# A crystal with a chosen mean nearest-neighbour distance among crystals that contain germanium

I looked for a crystal with a mean nearest-neighbour distance of 3.27 Å, within 0.03 Å, among 13 crystals that contain germanium, working through them one at a time with PBEsol in GPAW. Below is a table of the candidates with their mean atomic mass, known in advance.

```
candidate,structure,mean atomic mass (u)
Ge4TeSeS2,Cm,70
GePb3Te3Se,P4/mmm,145
Cu3Ge,P-6m2,66
V6HgGe,Pm-3,72
SiGeSn2,C222,85
Tl3Ge,P6_3/mmc,171
Co4PtGe,P-6m2,84
SiGeSn2Se4S4,C2,65
Nb2Ge2BiSb,P4mm,110
Ge5Pb3,Pm,123
Si4Ge5Sn,I-4,59
Ni3PtSiGe,P3m1,79
SiGeSnPb,Pmm2,107
```

The choice was guided by earlier results for crystals that contain germanium, where those with a higher mean atomic mass mostly also have a larger mean nearest-neighbour distance. My first choice was Co4PtGe, and its mean nearest-neighbour distance turned out to be 2.39 Å. Being too low, the result pointed to a crystal with a higher mean atomic mass. That was Tl3Ge, at 171 u, with a result of 3.25 Å. That makes this crystal the one being looked for, and the search stops here.